Sought: the share of Si replaced by Ga at which Si6GeC5 (Cm) has a distance to the site's neighbours of 1.991 Å, within 0.002 Å. Calculations with PBE in the unnamed plane-wave code. Of all settings, only 0, 5.56, 8.33 and 16.67 % can be used for runs.

The first run, at 0 %, gives 1.898 Å. With the value from the extreme setting too low, the search moves inward to 8.33 %, which gives 1.991 Å. The search is complete after two runs, as this result lies within tolerance.